The pressure at which Ge3SnTe4 (Pmmm) reaches a target lattice parameter b

At which pressure does the lattice parameter b of Ge3SnTe4 (Pmmm) come to 5.9715 Å, within 0.0030 Å? We determine this with LDA in SIESTA. The available settings are 0, 0.5, 1 and 2 GPa, and no others.

The first run, at 0 GPa, gives 6.0057 Å. The value so far is too high. Since pressure usually shortens the lattice parameters, the next run moves to 1 GPa, which gives 5.9716 Å. With this value inside the tolerance, no further run is needed.